**Finding a target substitution energy among chlorine-doped crystals**

We search among 15 chlorine-doped crystals for one with a substitution energy of 5.041 eV within 0.200 eV, computing one candidate after the other with SevenNet-0+D3(BJ) in SevenNet 0.13.0. The table below lists the change in volume per atom for each candidate, taken from earlier calculations.

```
candidate     crystal structure                      defect  change in volume (%)
Na4SeSO8                   F222  Cl-doped, cell of 28 atoms                 6.467
Mg2Zn3O5                   C2/m  Cl-doped, cell of 30 atoms                 5.099
ZrHf3Se5S3                   Cm  Cl-doped, cell of 24 atoms                -0.407
ScAlIn2O6                 P-6m2  Cl-doped, cell of 30 atoms                 4.260
ZrHf2Se4S2                   Cm  Cl-doped, cell of 27 atoms                -0.108
LiNbO2                 P6_3/mmc  Cl-doped, cell of 32 atoms                 1.589
Hf4TeSe6S                    Pm  Cl-doped, cell of 24 atoms                -0.417
SiGeO4                     Cmmm  Cl-doped, cell of 24 atoms                13.711
ZrHf3Te3Se5                  Pm  Cl-doped, cell of 24 atoms                 0.029
Cd8Se3S5                   P3m1  Cl-doped, cell of 48 atoms                 0.577
Gd2O3                      Ia-3  Cl-doped, cell of 40 atoms                 2.479
WSeS                       P3m1  Cl-doped, cell of 36 atoms                -0.237
Sr3PbO                    Pm-3m  Cl-doped, cell of 35 atoms                 3.365
BaGeP2O8                   C2/m  Cl-doped, cell of 36 atoms                 2.058
Bi3Sb3Te5Se4                 Cm  Cl-doped, cell of 30 atoms                 0.771
```

We let earlier results guide the choice: for chlorine-doped crystals, the substitution energy is mostly higher where the change in volume per atom is larger. First we compute Cl-doped Sr3PbO and find a substitution energy of 2.214 eV. We need a larger change in volume per atom and take Cl-doped Mg2Zn3O5, with 5.099 %. It returns 3.667 eV. Fitting a straight line to the last two results places the target at a change in volume per atom of about 6.739 %. Cl-doped Na4SeSO8, at 6.467 %, is the closest of those left, and its result is 1.072 eV. This result for Cl-doped Na4SeSO8 departs from the target despite its change in volume per atom, so the rule of thumb has limits. The search goes on. We need a larger change in volume per atom and take Cl-doped SiGeO4, with 13.711 %. It returns 4.929 eV. The result satisfies the target 5.041 eV, so the search ends here. It takes four runs.